To find the biaxial strain in the (001) plane at which TaC (rock salt) had a density of 14.529 g/cm³, within 0.040 g/cm³, a series of PBEsol calculations was run in CP2K 2026.2. Runs could be performed only at -1.6, -0.8, 0, +0.8 and +1.6 %.

The first value obtained, at 0 %, was 14.698 g/cm³. The value so far was too high. Since stretching a crystal usually lowers its density, the next run used +1.6 %, which gave 14.315 g/cm³. A straight line through the last two runs reached the target at about +0.71 %. The nearest available setting was +0.8 %, which gave 14.509 g/cm³. This was within the tolerance, and the search ended there.